## A search for a wanted volume per atom among crystals of two elements

This search covers 12 crystals of two elements. The target volume per atom is 14.50 Å³, with a tolerance of 0.70 Å³. One candidate at a time is calculated with PBE, using VASP 6.6.1.

The following table gives one known value per candidate, the mean atomic mass.

<table>
<tr><th>candidate</th><th>structure</th><th>mean atomic mass (u)</th></tr>
<tr><td>AlIn2</td><td>fluorite</td><td>86</td></tr>
<tr><td>BAs</td><td>zinc blende</td><td>43</td></tr>
<tr><td>MoSi5</td><td>P-6m2</td><td>39</td></tr>
<tr><td>MgS</td><td>P-1</td><td>28</td></tr>
<tr><td>NiO</td><td>zinc blende</td><td>37</td></tr>
<tr><td>Zn4Se</td><td>P-43m</td><td>68</td></tr>
<tr><td>Ga4Si</td><td>P-3m1</td><td>61</td></tr>
<tr><td>MgC2</td><td>CdI2 type</td><td>16</td></tr>
<tr><td>Al2O3</td><td>P-4m2</td><td>20</td></tr>
<tr><td>PtS2</td><td>P4_2/nnm</td><td>86</td></tr>
<tr><td>Zr3H</td><td>P6_3/mcm</td><td>69</td></tr>
<tr><td>GaSb3</td><td>P4/mmm</td><td>109</td></tr>
</table>

We use a rule from earlier results for crystals of two elements. In these crystals, the volume per atom mostly rises with the mean atomic mass. So a higher mean atomic mass points to a larger volume per atom.

Zn4Se is the first candidate. It gives a volume per atom of 19.94 Å³. This result is too high. A crystal with a lower mean atomic mass is tried next. That is BAs, with a mean atomic mass of 43 u. It gives 13.97 Å³. The value meets the target of 14.50 Å³. The search ends with this crystal.